Using r2SCAN in VASP, we work through 11 crystals of four elements, one at a time, in search of a transverse speed of sound of 3.30 km/s within 0.06 km/s. The table below collects the volume per atom of every candidate from earlier calculations.

| candidate | structure | volume per atom (Å³) |
|---|---|---|
| CuPbPF | P4/mmm | 18.9 |
| Al2AgAsSe2 | I-4m2 | 24.1 |
| Al3CuAs2S2 | P-4m2 | 20.5 |
| GaInCu2Se4 | I-4 | 23.2 |
| Al2GaInN4 | P-4m2 | 11.8 |
| GaAgHg2Se4 | I-42m | 27.2 |
| Al3GaBiAs3 | R3m | 25.0 |
| GaHgSbTe | R3m | 32.0 |
| AlInSbAs | Pm | 28.8 |
| Ba2YBiO6 | Fm-3m | 16.0 |
| Al2GaAg3S6 | P31m | 18.5 |

Among crystals of four elements, a larger volume per atom mostly goes with a lower transverse speed of sound, according to earlier results. The search uses this to pick the next candidate.

The search starts at Al2GaAg3S6, whose transverse speed of sound is 2.55 km/s.

The value falls short of the target, so we move to Al2GaInN4, whose volume per atom of 11.8 Å³ is smaller. It gives 4.39 km/s.

The last two results, joined by a straight line, point to a volume per atom of about 15.8 Å³. Among the candidates left, Ba2YBiO6 with 16.0 Å³ is nearest, and its result is 3.30 km/s.

The result matches the target within the tolerance, which identifies this crystal as the one sought.